# Exercise: tuning the lattice parameter c of Cu2HgSnTe4 (Fmm2) through the share of Cu replaced by Ag

Exercise: find the share of Cu replaced by Ag for which the lattice parameter c of Cu2HgSnTe4 (Fmm2) equals 12.35 Å to within 0.04 Å. We use PET-MAD-S 1.6, as implemented in UPET. The calculations are limited to the settings 0, 25, 50, 75 and 100 %.

We begin at 25 %. The result is 12.44 Å.
That is too high. A single point does not show the trend. A run at 75 % gives 12.74 Å.
The linear estimate is 10 %. Of the available settings, 0 % is nearest. It yields 12.34 Å.
The tolerance is met. The search took three runs.